This report follows a search among 16 crystals that contain rubidium. The target is a volume per atom of 34.508 Å³ within 2.000 Å³, and we calculate each candidate with PBE in Quantum ESPRESSO 7.5.

Below, we list the mean atomic mass of each candidate, available before the search.

```
candidate                  mean atomic mass (u)
RbNa2BO3 (Pmmn)                              27
Rb2TiF6 (P-3m1)                              37
RbMgCl3 (P6_3/mmc)                           43
RbKMn2F6 (Fm-3m)                             35
Rb3BrCl2 (P-3m1)                             68
Rb2Zr2O5 (P4/mmm)                            48
Rb2Te (antifluorite)                        100
RbSe4I (F-43m)                               88
CsRbLi4I6 (C2/m)                             84
Cs2RbPb3I9 (P-3m1)                          141
RbF (zinc blende)                            52
Rb2MnSe2 (Ibam)                              77
RbBF4 (P4/mbm)                               29
RbZnF3 (cubic perovskite)                    42
Rb2SnCl6 (Fm-3m)                             56
CsRbGeF6 (P3m1)                              45
```

For crystals that contain rubidium, earlier results show that the volume per atom mostly rises with the mean atomic mass, with a higher mean atomic mass giving a larger volume per atom. This steers the search.

1. The first candidate is RbMgCl3, and its volume per atom comes out at 28.202 Å³.
2. To bring the value up, we take Rb2SnCl6, a crystal with a higher mean atomic mass of 56 u. The result is 31.632 Å³.
3. By linear estimate from the last two results, the target lies near a mean atomic mass of 67 u. The closest remaining candidate, Rb3BrCl2 at 68 u, gives 33.750 Å³.

This crystal is the one the search looks for, so it ends here.